We want to find the strain along [100] under uniaxial stress at which AlIn3N4 (Pm) has a minimum direct gap of 0.690 eV, give or take 0.010 eV. To do so, we run calculations with r2SCAN in VASP 6.6.1. Only the following settings can be computed: -2, -1, 0, +1 and +2 %.

We begin at 0 %, which gives 0.742 eV. That is too high, and a single run does not show which way to move, so a second run is made at −2 %. It gives 0.843 eV. The last two points, joined by a straight line, suggest about +1.0 %. So the next run is at +1 %, the nearest setting, with a result of 0.685 eV. This result is within the tolerance, which brings the search to an end.